## Tuning the volume per atom of VSn3SeS7 (P3m1) by biaxial strain in the (0001) plane

This section finds the biaxial strain in the (0001) plane at which the volume per atom of VSn3SeS7 (P3m1) comes to 21.6 Å³, within 0.1 Å³, using calculations with rev-vdW-DF2 in VASP 6.6.1. Calculations are available only at -2, -1, 0, +1 and +2 %.

Starting at 0 %, the result is 22.2 Å³.
So far the value is too high. It is known that stretching a crystal usually gives it more volume, and this points to -2 % as the next setting. The calculation there gives 21.6 Å³.
The target is reached within the tolerance, and the search finishes here.